Finding the right strain along [001] under uniaxial stress for a chosen volume per atom in ZrNbN2 (P4/mmm)

The question here is which strain along [001] under uniaxial stress brings the volume per atom of ZrNbN2 (P4/mmm) to 11.057 Å³, within 0.010 Å³. We answer it with PBEsol calculations in VASP. The possible settings are -1, 0, +1 and +2 %. Runs at other values are not an option.

The first run, at 0 %, gives 11.127 Å³. With the current value too high, we can use a simple physical fact. Stretching a crystal usually gives it more volume. Following this, the search moves to -1 % and obtains 11.060 Å³. That is within the tolerance, so the search ends here after two runs.